We look for the biaxial strain in the (001) plane at which HfTi2SiO8 (C2/m) has a density of 5.808 g/cm³. A deviation of up to 0.010 g/cm³ is accepted. Each run is a PBE calculation with VASP. Runs are only possible at -2, -1, 0, +1 and +2 %.

We start at 0 %. The result is 5.706 g/cm³. The search stands at a value that is too low. It is known that stretching a crystal usually lowers its density. Following that, the next setting is −2 %. It gives 5.815 g/cm³.

This value is close enough to the target of 5.808 g/cm³. The search took two runs. An interpolation between runs places the exact value of 5.808 g/cm³ at about −1.87 %.